### Searching crystals of space group P3m1 for a given volume per atom

Goal: a volume per atom of 24.5 Å³, with a tolerance of 0.6 Å³. Candidates: 11 crystals of space group P3m1. Method: SevenNet-l3i5+D3(BJ) in SevenNet, one crystal per run.

The mean atomic mass is already known for every candidate:

```
candidate    mean atomic mass (u)
ZnHgS2                         83
MgZn3Te4                       91
HgCdSe2                       118
TiSnS4                         49
Mo2SeS3                        61
GaInN2                         53
GaIn3N4                        59
TiSi3O8                        22
GaAlN2                         31
Mo4SeS7                        57
Ga2In2TeSe3                    92
```

Among crystals of space group P3m1, those with a higher mean atomic mass mostly have a larger volume per atom, according to earlier results. The choice follows that.

GaInN2 comes first, with a volume per atom of 13.6 Å³. To bring the value up, the next candidate has a higher mean atomic mass: MgZn3Te4 (91 u). It returns 29.6 Å³. Joining the last two results by a straight line points to a mean atomic mass of roughly 79 u. ZnHgS2 lies nearest with 83 u and yields 22.6 Å³. The search ends without a match. Judging by the results so far and the rule behind the search, the wanted crystal should have a mean atomic mass between 83 u and 91 u. None of the untried candidates falls in that range. The closest result was that of ZnHgS2, at 22.6 Å³.